### Screening crystals with the cubic perovskite structure by lattice parameter a

Which of 10 crystals with the cubic perovskite structure comes to a lattice parameter a of 4.12 Å, within 0.07 Å, is found by calculating the candidates one after another with PET-OMAD-S in UPET 0.3.1. The mean atomic mass needs no new calculation, since it is known for every candidate. Here it is.

| candidate | mean atomic mass (u) |
|---|---|
| CsHgF3 | 78.1 |
| CsGeCl3 | 62.4 |
| KCdF3 | 41.7 |
| CsPbCl3 | 89.3 |
| CsBiO3 | 78.0 |
| RbPbI3 | 134.7 |
| RbGeI3 | 107.8 |
| BaScO3 | 46.1 |
| RbSnI3 | 117.0 |
| CsHgBr3 | 114.6 |

The choice of candidates is guided by what earlier results show for crystals with the cubic perovskite structure: a higher mean atomic mass usually comes with a larger lattice parameter a.

For RbSnI3, tried first, the lattice parameter a is 6.11 Å.

To bring the value down toward the target, we take BaScO3, with a lower mean atomic mass of 46.1 u. Its result is 4.14 Å.

With this, the target of 4.12 Å is met within the tolerance, and the search among the crystals is over.